Determination of the volume per atom that yields a prescribed pressure in Tl (bcc)

At which volume per atom does the pressure of Tl (bcc) come to 1.0 GPa, within 0.3 GPa? This is determined below with BLYP in the unnamed code. The settings considered here are restricted to 29.251, 32.708, 34.13, 35.552, 36.975, 38.396 and 39.818 Å³.

The search is begun at 32.708 Å³, where 1.9 GPa is found. It is known that a smaller volume means a higher pressure. With the current value too high, the calculation was therefore repeated at 35.552 Å³, which yielded 0.0 GPa. A linear estimate from the last two runs places the target near 34.1 Å³. The closest setting available is 34.13 Å³, and it yields 0.8 GPa. The target of 1.0 GPa is thus reached at 34.13 Å³, with 0.8 GPa.